The mean nearest-neighbour distance of V (bcc) should come to 2.5503 Å, within 0.0010 Å. The question is which pressure achieves this. Runs with PBEsol in VASP are used to find out. The search is limited to 0, 1.5, 3 and 6 GPa. Runs cannot be made at any other setting.

The first run is at 6 GPa. It gives 2.5380 Å. The value so far is too low. It is known that pressure usually brings the atoms closer together. The next setting is therefore 3 GPa. It gives 2.5498 Å. That is close enough to 2.5503 Å. No further runs are needed.